For BaFe2AsP (I4mm), I determine with SCAN calculations in VASP the biaxial strain in the (110) plane at which the volume per atom comes to 19.2 Å³ within 0.1 Å³. For this question I was limited to -3, -1.5, 0, +1.5 and +3 %.

A first calculation at +1.5 % results in 18.8 Å³. At this point my result was too low. It is known that stretching a crystal usually gives it more volume, so the next setting I chose was +3 %, and it yielded 19.2 Å³. The result agrees with 19.2 Å³ within the tolerance, which concluded the search. In total I made two runs.